## Films with (11-20) faces: picking a crystal with the desired electron affinity

The question is which of these 15 films with (11-20) faces has an electron affinity of 3.0 eV, within 0.1 eV. The electron affinity is calculated with HSE06@PBE in GPAW, one candidate at a time. These runs start from structures that had already been relaxed with PBE. Here is the band gap of each candidate, taken from earlier calculations:

| candidate | crystal structure | film | band gap (eV) |
|---|---|---|---|
| Ga2S3(11-20) | R-3c | 12.4 Å | 2.113 |
| MgBeO2(11-20) | P3m1 | 9.1 Å | 5.091 |
| ZnBeSe2(11-20) | P3m1 | 3.9 Å | 4.254 |
| BaSr2CaO4(11-20) | – | 8 Å, Ca at the surface | 3.266 |
| Zn2TeSe(11-20) | R3m | 4.2 Å | 3.206 |
| ZnSiN2(11-20) | P3m1 | 9.2 Å | 2.418 |
| ZnCdSeS(11-20) | R3m | 8.2 Å | 2.550 |
| Cs2HF(11-20) | R-3m | 8.8 Å | 3.116 |
| MgCdTe2(11-20) | P3m1 | 9.3 Å | 2.673 |
| ZnCdTe2(11-20) | P3m1 | 9.0 Å | 2.407 |
| GaP(11-20) | wurtzite | 11.6 Å | 2.182 |
| AlBPN(11-20) | P3m1 | 4.8 Å | 2.322 |
| K2Pb2SbP(11-20) | P3m1 | 8.9 Å | 0.740 |
| HfSiC2(11-20) | R3m | 8.3 Å | 1.424 |
| ZnCd2Te3(11-20) | P3m1 | 9.1 Å | 2.122 |

Among films with (11-20) faces, a larger band gap has mostly gone with a smaller electron affinity in earlier results, so the next candidate is chosen accordingly.

1. Starting with Cs2HF(11-20), the calculated electron affinity is 0.7 eV.
2. Too low. The next candidate is K2Pb2SbP(11-20), whose band gap is smaller at 0.740 eV, and it gives 3.1 eV.

The value is acceptably close to 3.0 eV, which makes this crystal the answer.